### Identifying a crystal with a target band gap among crystals that contain hafnium

The task was to identify which of 10 crystals that contain hafnium has a band gap of 3.09 eV within 0.10 eV. The band gap was computed successively for individual candidates with PW91 in VASP. Prior to these calculations, the geometries were relaxed with PBE. For all candidates, the mean atomic mass is known in advance, as listed below.

| candidate | structure | mean atomic mass (u) |
|---|---|---|
| Hf2SiGeO8 | P-1 | 49 |
| ZrHfMo2O8 | P2/m | 49 |
| ZrHf3Si4 | Pmm2 | 92 |
| HfSiO4 | P2_1/c | 45 |
| ZrHfGe2 | Pmmn | 104 |
| Hf3TiN4 | C2/m | 80 |
| HfSiC2 | R3m | 58 |
| YHfTi2 | Pmm2 | 91 |
| HfWO5 | I4mm | 63 |
| HfTa5N6 | P-6m2 | 97 |

For crystals that contain hafnium, earlier results indicate that the band gap is mostly smaller where the mean atomic mass is higher. The search made use of this relation. The calculation for Hf3TiN4, taken first, gives 0.00 eV. As the result falls short of the target, we turned to a crystal with a lower mean atomic mass, namely HfSiO4 (45 u), which yields 3.06 eV. This crystal thus satisfies the target of 3.09 eV within the tolerance and is the one sought.